The target is an effective hole mass of 1.65 mₑ for HfP2S6 (Fdd2), with a tolerance of 0.01 mₑ. The setting varied is the biaxial strain in the (001) plane. Each run uses r2SCAN in VASP. Only the settings -1, -0.5, 0, +0.5 and +1 % were available for the runs.

The first run, at 0 %, gives 1.62 mₑ. This undershoots the target. To learn which way to move, we try +0.5 %. The result is 1.65 mₑ. The tolerance is met, and the search stops after two runs.